# Searching crystals of space group I-4m2 for a crystal of given band gap

I looked for a crystal among 11 crystals of space group I-4m2 whose band gap is 1.60 eV to within 0.10 eV, computing one at a time with LAK in VASP. The structures were relaxed with r2SCAN beforehand.

The table gives the mean atomic mass, known beforehand for all candidates.

| candidate | mean atomic mass (u) |
|---|---|
| TiSnO4 | 38.43 |
| In2GeTe4 | 116.10 |
| TiGeO4 | 30.75 |
| GeSb2Te4 | 118.08 |
| Al2GaSbAs2 | 65.88 |
| SiGe4Sn | 72.89 |
| InSnO4 | 49.59 |
| Zn4CdO5 | 45.39 |
| ZrHf5Si2O16 | 53.99 |
| ScTaO4 | 48.32 |
| ZrNiRuSi2 | 61.43 |

Going by past results for crystals of space group I-4m2, those with a higher mean atomic mass mostly show a smaller band gap, and the candidate is chosen accordingly.

1. First up: GeSb2Te4, giving 0.00 eV.
2. Fell short. Next, SiGe4Sn, whose mean atomic mass is lower at 72.89 u, gives 0.56 eV.
3. As the value fell short of the target, ZrHf5Si2O16, whose mean atomic mass is lower at 53.99 u, was calculated next and gave 4.58 eV.
4. Linear estimate: the target sits at a mean atomic mass near 68.00 u. Of the remaining candidates, Al2GaSbAs2 (65.88 u) is closest, giving 1.60 eV.

This crystal fits, so the search stops.